Find the biaxial strain in the (010) plane for which the band gap of HfSi2SnO8 (P2) is 5.76 eV, to within 0.01 eV. The band gap comes from PBE0@PBE calculations in GPAW. Structure relaxation was done separately, with PBE. The available settings are -1, 0, +1 and +2 %. There are no runs at any other setting.

Starting point: 0 %, which gives 5.84 eV. +2 % next, since the result is too high and a single run shows no direction. It gives 5.66 eV. On a straight line through the last two results, the target sits at about +0.9 %. At +1 %, the nearest setting, we get 5.76 eV. That is within the tolerance, so the search stops here.